### The biaxial strain in the (010) plane that gives Pt2SiGe (Pmn2_1) a chosen density

At what biaxial strain in the (010) plane does Pt2SiGe (Pmn2_1) have a density of 12.539 g/cm³, within 0.006 g/cm³? SevenNet-l3i5 runs in SevenNet 0.13.0 are used to find out. At -1, -0.5, 0, +0.5 and +1 % a run is possible, and at no other setting.

A first calculation at -1 % returns 12.621 g/cm³. So far the result is too high, and stretching a crystal usually lowers its density. That points to 0 %, which gives 12.574 g/cm³. That step moved toward the target, not far enough. A run at +0.5 % yields 12.543 g/cm³. This lies within the tolerance. Done in three runs.

All runs described above are listed below in the order they were made.

| strain (%) | density (g/cm³) |
|---|---|
| -1 | 12.621 |
| 0 | 12.574 |
| 0.5 | 12.543 |